Target: shear modulus of 5.6 GPa, tolerance 1.0 GPa. Candidates: 12 crystals that contain lithium. Method: MACE-MPA-0. Program: MACE 0.3.16. Calculations are made one candidate at a time.

Earlier calculations give the following values of formation energy for the candidates.

\begin{tabular}{lr}
\hline
candidate & formation energy (eV/atom) \\
\hline
Li4Zn2SiGeO8 (Pm) & -2.216 \\
LiPO2 (R-3m) & -1.131 \\
Cs2LiInI6 (P4/mmm) & -1.176 \\
LiIn2Cu3 (P-6m2) & 0.064 \\
LiGaO2 (P4/mmm) & -1.941 \\
Li2HgSiTeSe3 (Cc) & -0.659 \\
LiGaSe2 (Ibam) & -0.859 \\
Li2AgP (P6\_3/mmc) & -0.497 \\
LiCuBi2O6 (R32) & -1.127 \\
Li2S (antifluorite) & -1.343 \\
NaSr6LiIr2O12 (R32) & -2.254 \\
Li2CdSiO4 (Pmn2\_1) & -2.323 \\
\hline
\end{tabular}

Among crystals that contain lithium, a higher formation energy has mostly gone with a lower shear modulus in earlier results. The next candidate is chosen on this basis.

The first candidate is Li4Zn2SiGeO8. Its shear modulus is 45.3 GPa. Above target. Selecting a higher formation energy: Cs2LiInI6, formation energy -1.176 eV/atom, result 5.2 GPa. The value lies within the tolerance around the target of 5.6 GPa, so this crystal is the one sought.